Here are 12 crystals that contain copper. We want one whose formation energy comes to −2.342 eV/atom, within 0.040 eV/atom. Candidates are calculated one after another with PBE+U in VASP. The mean atomic mass of each candidate is known in advance, as the table shows:

| candidate | structure | mean atomic mass (u) |
|---|---|---|
| NiCuWO4 | Cmcm | 52.87 |
| FeCuPO4 | Pnma | 30.62 |
| MgVCuF6 | P-31c | 28.09 |
| V3AlCu3O8 | C2/m | 33.23 |
| Rb2V2CuO7 | Cc | 37.36 |
| FeCuW2O8 | C2/c | 51.26 |
| Rb2Ni3CuF12 | R-3m | 35.47 |
| MgVCuO4 | Cmcm | 28.97 |
| CrCu2F6 | P4_2/mnm | 32.56 |
| MnCuF6 | P4_2nm | 29.06 |
| Cs3MnCuO4 | Cmcm | 64.58 |
| EuCu4P12 | Im-3 | 45.75 |

Past calculations on crystals that contain copper point to a trend. A higher mean atomic mass mostly comes with a higher formation energy. This guides the choice of candidates. The first candidate is NiCuWO4. Its formation energy comes out at −1.306 eV/atom. That is too high, so the next candidate should have a lower mean atomic mass. The choice is Rb2Ni3CuF12, whose mean atomic mass is 35.47 u. It gives −2.325 eV/atom. This crystal is the one the search was looking for.